My aim was to find a crystal among 13 crystals that contain carbon with a mean nearest-neighbour distance of 1.94 Å, allowing a deviation of 0.02 Å. Each candidate was calculated separately with LDA in CP2K. The table below lists the mean atomic mass of each candidate, which was already known.

\begin{tabular}{lrr}
\hline
candidate & structure & mean atomic mass (u) \\
\hline
Si5PbC6 & P3m1 & 35 \\
Si7Ge2C5 & R3m & 29 \\
Y6GaPbC2 & P4/mmm & 83 \\
Si7C & Amm2 & 26 \\
TiVCN & P4/mmm & 31 \\
Si3Ge2SnC2 & Pm & 47 \\
CaMgSiCO6 & R3 & 20 \\
Ti2GeC & P6\_3/mmc & 45 \\
Si7PbC8 & Pm & 31 \\
Ge5Sn2C & R3m & 77 \\
Zr6Al2CO & C2/m & 63 \\
Si4Ge3C & P-43m & 43 \\
MgZnP2C2 & Pmm2 & 29 \\
\hline
\end{tabular}

Since earlier results for crystals that contain carbon show that a higher mean atomic mass mostly means a larger mean nearest-neighbour distance, I used the mean atomic mass to decide where to look next.

For CaMgSiCO6, the first candidate, I got a mean nearest-neighbour distance of 1.57 Å. The value was too low. I therefore picked Si3Ge2SnC2, with a higher mean atomic mass of 47 u, and got 2.06 Å. Using the last two results for a linear estimate, I expected the target at a mean atomic mass of about 40 u. Among the remaining crystals, Si4Ge3C with 43 u was the nearest, and its result was 2.13 Å. For Si4Ge3C, the value went in the wrong direction, which shows that the mean atomic mass alone does not decide the result. I kept on with the search. To bring the result down, I went to Si7Ge2C5, which has a lower mean atomic mass (29 u). Its result was 1.94 Å. This crystal matches the target of 1.94 Å within the tolerance, which ended my search.